## Share of Si replaced by Ga needed for a given lattice parameter c of Zr2TiNiSi4 (Pm)

This search looks for the share of Si replaced by Ga at which Zr2TiNiSi4 (Pm) has a lattice parameter c of 6.9771 Å, within 0.0040 Å. Each run uses PET-OMat-S in UPET. Runs are available only at 0, 6.25, 12.5 and 25 %.

The first run, at 25 %, gives 6.9045 Å. The starting setting was the most extreme one available. Its value fell short of the target. Settings on the far side do not exist, so the search moved the other way. With 12.5 %, the value is 6.9524 Å. A straight line through the last two runs reaches the target at about 6.1 %. The nearest available setting is 6.25 %. It gives 6.9652 Å. From a straight line through the last two runs, the target lies at about 0.4 %. At 0 %, the nearest setting, the result is 6.9770 Å. The search finished after four runs. The last result is within the tolerance.